### Search among films that contain gallium for a target ionisation energy

One candidate at a time, the ionisation energy of 11 films that contain gallium is calculated with PBE+D3(BJ) in CP2K until one comes to 4.77 eV, within 0.03 eV. Before these calculations, all structures were relaxed with PBE. The table lists the band gap of every candidate, taken from earlier calculations.

| candidate | crystal structure | film | band gap (eV) |
|---|---|---|---|
| Ga4InSb2As3(010) | Imm2 | 8.5 Å | 0.4 |
| CsGaS2(001) | C2/c | 11.1 Å | 2.6 |
| Ga2SbAs(11-20) | R3m | 6.4 Å | 0.2 |
| Ga3SbAs2(11-20) | P3m1 | 4.2 Å | 1.3 |
| GaAlAs2(11-20) | R3m | 4.1 Å | 1.7 |
| GaInN2(100) | Pmn2_1 | 8.5 Å | 0.7 |
| Ga3AlAs4(010) | Cm | 4.1 Å | 1.9 |
| Ga5Sb3As2(110) | – | 11 Å, As at the surface | 0.4 |
| AlGaPN(11-20) | R3m | 7.1 Å | 1.0 |
| Al2Ga2C3(11-20) | R-3m | 6.7 Å | 1.2 |
| Ga4CdAs4Se(11-20) | R3m | 8.2 Å | 1.1 |

In earlier results for films that contain gallium, the ionisation energy is mostly higher when the band gap is larger. This is used to choose the next candidate.

First calculated: Ga3AlAs4(010), at 5.60 eV. The result exceeds the target. Next is a crystal with a smaller band gap, Ga2SbAs(11-20) (0.2 eV), which gives 4.79 eV. This crystal meets the criterion, so no further candidates are checked.